We are given 15 crystals that contain aluminium and wish to find one whose formation energy lies within 0.040 eV/atom of −1.048 eV/atom. The formation energy is computed for a single candidate at a time, with PET-MAD-S 1.6 in UPET 0.3.1. The following table lists the mean nearest-neighbour distance of the candidates, as found in earlier calculations.

```
candidate             mean nearest-neighbour distance (Å)
Al3Ga3Bi2Sb3As (Cm)                                2.5985
Al7Ir (Cmmm)                                       2.7352
Al2Ga4Sb2PN3 (Pm)                                  2.0746
AlAgS2 (P3m1)                                      2.4127
Ba4AlSn3 (Pmm2)                                    3.2744
AlGa2SbN2 (I-4m2)                                  2.1102
Li2AlInSe4 (I-4)                                   2.4626
ScAlGaN3 (I4mm)                                    2.0194
Al3Ag (Cu3Au type)                                 2.8339
Al3InSb2P2 (Fmm2)                                  2.4954
HfAl3 (I4/mmm)                                     2.7771
Al4Cd2Se3S5 (Cm)                                   2.4765
AlGaIn4Sb2As4 (P3m1)                               2.5812
RbKAlAgF6 (F-43m)                                  2.1070
YAlGa2N4 (P-42m)                                   1.9758
```

For crystals that contain aluminium, earlier results indicate that the formation energy is mostly higher where the mean nearest-neighbour distance is larger. We let this steer the search. We begin with Ba4AlSn3, and its formation energy is found to be −0.721 eV/atom. That is too high, so we turn to a crystal with a smaller mean nearest-neighbour distance: Al3Ag, whose mean nearest-neighbour distance is 2.8339 Å. It gives 0.012 eV/atom. With Al3Ag the value has moved the wrong way, which shows that the mean nearest-neighbour distance is not the only factor. We carry on with the search. Since the value is too high, we choose AlAgS2, with a smaller mean nearest-neighbour distance of 2.4127 Å, and obtain −0.861 eV/atom. Too high, so a smaller mean nearest-neighbour distance is wanted. We take AlGa2SbN2 (2.1102 Å), which yields −0.443 eV/atom. Against expectation, AlGa2SbN2 moves us away from the target, so the mean nearest-neighbour distance alone cannot guide the choice. We go on. To bring the value down, we move to YAlGa2N4, whose mean nearest-neighbour distance of 1.9758 Å is smaller. Its result is −1.008 eV/atom. This is the crystal we were looking for, so the search ends here.